Which of 11 crystals of space group P-4m2 has a Debye temperature of 237 K, within 20 K? The Debye temperature is calculated for one candidate at a time with r2SCAN in VASP 6.6.1.

For each candidate, the volume per atom is already known from earlier calculations. The values follow.

| candidate | volume per atom (Å³) |
|---|---|
| InCuSe2 | 24.6 |
| AlInAs2 | 25.5 |
| Nb2Co2SiGe | 14.9 |
| CdSnAs2 | 28.4 |
| Hg4Te3Se | 34.1 |
| Mg2SeS | 24.3 |
| Si3C | 14.7 |
| AlBAs2 | 18.1 |
| SiPb3 | 35.9 |
| CsKMgSe2 | 34.2 |
| SiGe2Sn | 24.8 |

Earlier results for crystals of space group P-4m2 show that a larger volume per atom mostly goes with a lower Debye temperature. This guides the choice among the candidates. The first calculation, for SiGe2Sn, gives 350 K. That is too high. The next candidate has a larger volume per atom. It is CdSnAs2, at 28.4 Å³, and it gives 230 K. This is the crystal that was sought. The search ends.